## Dependence of the volume per atom of NaCl (rock salt) on the share of Na replaced by Li and choice of a working point

For NaCl (rock salt), the share of Na replaced by Li is to be found at which the volume per atom comes to 18.12 Å³ ± 0.30 Å³. Each setting is calculated with r2SCAN in VASP. We can perform runs at 0, 25, 50, 75 and 100 %, but at no other settings.

A first calculation at 25 % returns 20.70 Å³. A second run at 75 % is needed, as the value is too high and one point alone cannot show which way to go. It yields 18.06 Å³. The result lies close enough to the target of 18.12 Å³, and the search stops after two runs. If the runs are interpolated, the setting for exactly 18.12 Å³ comes out at roughly 73.9 %.